The aim was to find the thickness of a film with (11-20) faces for which the work function of TaNbN2 (P-6m2) equals 4.268 eV within 0.010 eV. All runs used PBEsol in VASP 6.6.1. Calculations are available only at the following settings: 4.4, 5.9, 7.3 and 8.8 Å.

We began at 8.8 Å, which yields 4.323 eV. The first run used the extreme setting and returned a value that was too high. This left settings on a single side of it, of which 7.3 Å was tried next. The result was 4.302 eV. Since the last step was in the correct direction but insufficient, we continued to 4.4 Å, which gives 4.053 eV. Since the target falls between the values obtained at 4.4 Å and 7.3 Å, we chose 5.9 Å, which lies between them. This yields 4.263 eV. The result is within the tolerance, so no further runs were required.